This search asks at which number of layers the minimum direct gap of B4PN3 (R-3m) reaches 3.275 eV, within 0.030 eV. LDA calculations in Quantum ESPRESSO 7.5 answer it. The calculations start from structures already relaxed with r2SCAN+D3(BJ). For this question, the data set offers runs at 1, 2, 3 and 5 layers and nowhere else.

The first run, at 3 layers, gives 2.825 eV. The value lies below the target. A single run cannot tell the direction, so we try 5 layers next and obtain 2.717 eV.

The direction is wrong. A run on the opposite side, at 2 layers, gives 3.014 eV. The value moves toward the target without reaching it. We continue to 1 layer and obtain 3.260 eV. That matches the target of 3.275 eV within the tolerance, and the search ends after four runs.

The following table records all runs from this section in the order they ran.

```
layers,minimum direct gap (eV)
3,2.825
5,2.717
2,3.014
1,3.260
```